Which of these 16 crystals of three elements has a formation energy of −1.003 eV/atom, within 0.060 eV/atom? We calculate the formation energy with PBEsol in GPAW, one candidate at a time.

Earlier calculations provide the mean nearest-neighbour distance for all candidates, listed here.

```
candidate,mean nearest-neighbour distance (Å)
Al2CoNi (Cm),2.440
Al6AuSn (P4/mmm),2.843
ZnGeP2 (I-42d),2.340
InBiS3 (P2_1/m),2.636
PdPtAs4 (P2_1/c),2.453
NbMoN2 (Pnnm),2.179
ZnIn2Te4 (I-4),2.689
CoNi3Si8 (Pm-3m),2.313
TaNbMo2 (P2/m),2.740
Sc2AlN3 (I-4m2),2.012
TaW2Mo (F-43m),2.749
KNa5Sb2 (P3m1),3.155
ZrSiGe (F222),2.683
K6BrCl5 (Cmmm),3.232
Ni7IrSi8 (Cm),2.286
GaIn5Bi6 (P-4m2),3.079
```

Earlier results for crystals of three elements show that those with a larger mean nearest-neighbour distance mostly have a higher formation energy. We use this to guide the choice.

The first candidate is ZnIn2Te4, and its formation energy comes out as −0.323 eV/atom. The result is above the target, so the next candidate should have a smaller mean nearest-neighbour distance. We take NbMoN2, whose mean nearest-neighbour distance is 2.179 Å, and get −0.937 eV/atom. A linear estimate from the last two results points to a mean nearest-neighbour distance near 2.124 Å. The closest remaining candidate is Sc2AlN3 (2.012 Å), which gives −1.535 eV/atom. After three runs, the search ends without a match. The results so far, together with the rule that guided the search, place the wanted crystal at a mean nearest-neighbour distance between 2.012 Å and 2.179 Å, but none of the untried candidates falls in that range. The closest result was that of NbMoN2, at −0.937 eV/atom.